Aim: find the pressure at which ZrHf2O6 (Immm) has a band gap of 4.157 eV, within 0.005 eV. The runs use r2SCAN in VASP. Only 0, 3, 6 and 9 GPa are on offer as run settings.

First run at 0 GPa: 4.057 eV. As the opening run used the end-most setting and the result was too low, the search can only go one way from here. 6 GPa gave 4.123 eV.

On a straight line through the last two results, the target would lie at about 9.1 GPa. The nearest setting to hand is 9 GPa. It gives 4.154 eV. Inside the tolerance, so no further runs are needed. Three runs in all.

Summary of the runs, in chronological order:

```
pressure (GPa)  band gap (eV)
0                       4.057
6                       4.123
9                       4.154
```